Matching a required band gap within crystals that contain tin

Which of 14 crystals that contain tin has a band gap of 2.0 eV, within 0.2 eV? The band gap is calculated with mBJ in VASP 6.6.1, one candidate at a time. The geometries used here had been relaxed with PBEsol.

The mean atomic mass of each candidate is already known and is listed below.

| candidate | structure | mean atomic mass (u) |
|---|---|---|
| GeSnSe4 | I-4 | 84.5 |
| BeSnO2 | I-42d | 39.9 |
| Sn3PbS4 | Pm-3m | 86.4 |
| Si2GeSnO8 | C2/m | 31.3 |
| Sr2ZrSnO6 | P4/m | 48.1 |
| BaSn2PbO6 | P4/mmm | 67.8 |
| HfSi2Ge2Sn3O16 | C2 | 41.3 |
| SnPb4Te5 | C2/m | 158.6 |
| MgSnO3 | Cm | 38.2 |
| Tl2SnSe3 | P-1 | 127.4 |
| Zn2CdSnO4 | Imm2 | 53.2 |
| Mg4SiGeSn2N8 | P1 | 34.2 |
| Cu2ZnSnSe4 | I-42m | 78.4 |
| Si2SnO6 | C222 | 30.1 |

For crystals that contain tin, a smaller band gap has mostly been found together with a higher mean atomic mass in earlier results, and candidates are chosen on this basis.

The first crystal calculated is Tl2SnSe3, with a band gap of 1.0 eV. As the value lies below the target, Sn3PbS4 is selected, having a lower mean atomic mass of 86.4 u. It gives 0.0 eV. With Sn3PbS4, the distance to the target increases, so the mean atomic mass cannot be the only relevant quantity. The search is carried on. As the value lies below the target, HfSi2Ge2Sn3O16 is selected, having a lower mean atomic mass of 41.3 u. It gives 3.8 eV. By a straight line through the last two points, the target lies near a mean atomic mass of 62.7 u. BaSn2PbO6, with 67.8 u, comes closest and gives 2.9 eV. A straight line through the last two results puts the target at a mean atomic mass of about 94.3 u. Of the candidates left, GeSnSe4 comes nearest, at 84.5 u. It gives 1.9 eV. The search is ended here, since this crystal is the one sought. It was found after five runs.